Here the goal is a mean nearest-neighbour distance of 2.0213 Å for Hf3TiO8 (P2/m), to within 0.0008 Å, by adjusting the pressure. I did the calculations with r2SCAN in VASP. The only settings I can do runs at are 0, 1.5, 3 and 6 GPa.

At 0 GPa the first calculation gives 2.0287 Å. At this point the value is too high. Since pressure usually brings the atoms closer together, I moved to 3 GPa, which gave 2.0211 Å. Since this is within the tolerance, I ended the search here.